**Selecting from crystals that contain zinc by net spin moment per atom**

We search 13 crystals that contain zinc for one with a net spin moment per atom of 1.148 μB to within 0.050 μB. Candidates are calculated one after another using PBEsol in Quantum ESPRESSO 7.5.

As a starting point, the table below gives the mean nearest-neighbour distance of each candidate, taken from earlier calculations.

| candidate | structure | mean nearest-neighbour distance (Å) |
|---|---|---|
| ZnCr4CuO8 | I-4m2 | 1.9525 |
| TiZn2Ni2SiO8 | Imm2 | 1.8285 |
| Mn4ZnCdO8 | F222 | 1.9233 |
| ZnCr4FeS8 | F-43m | 2.3116 |
| LaZnCo3Ni | P-6m2 | 2.5177 |
| Mn3Zn4Mo | P4/mmm | 2.5539 |
| Zn2Co3O8 | P6_3mc | 1.8643 |
| Ca6Ti2ZnCoO12 | R32 | 2.0642 |
| Mn3Zn4Fe | P4/mmm | 2.5834 |
| Zn3CoF8 | C2/m | 2.0152 |
| LiMgMn3ZnO8 | R3m | 1.9149 |
| ZnFeO2 | P-6m2 | 1.9775 |
| ZnCo2Ni | P4/mmm | 2.4525 |

Among crystals that contain zinc, a larger mean nearest-neighbour distance has mostly gone together with a larger net spin moment per atom in earlier results, and the choice of candidates is guided by this. The first candidate is ZnCr4CuO8, with a net spin moment per atom of 0.000 μB. The value falls short of the target, so we turn to a larger mean nearest-neighbour distance and calculate Mn3Zn4Mo (2.5539 Å), which yields 1.159 μB. With this result, the crystal sought has been found, after two runs in total.